The question for LaTaSi2O8 (I-4m2) is at which pressure its maximum zone-centre phonon frequency without LO shift reaches 1054.4 cm⁻¹, within 2.0 cm⁻¹. We are answering it with r2SCAN calculations in the unnamed code. Runs are only possible at 0, 2.5, 5 and 7.5 GPa.

First up is the run at 7.5 GPa, which gives 1096.5 cm⁻¹. A value that is too high from the very end of the range narrows things down to one side. Our next run therefore used 5 GPa, and it returned 1082.7 cm⁻¹. From the last two points, a straight line hits the target at roughly -0.1 GPa. The closest setting on offer is 0 GPa, with a result of 1053.3 cm⁻¹. That is within the tolerance, so the search ends here after three runs.

The runs above are summed up in the table that follows, in the order we ran them.

```
pressure (GPa),"max. phonon at Γ, no LO shift (cm⁻¹)"
7.5,1096.5
5,1082.7
0,1053.3
```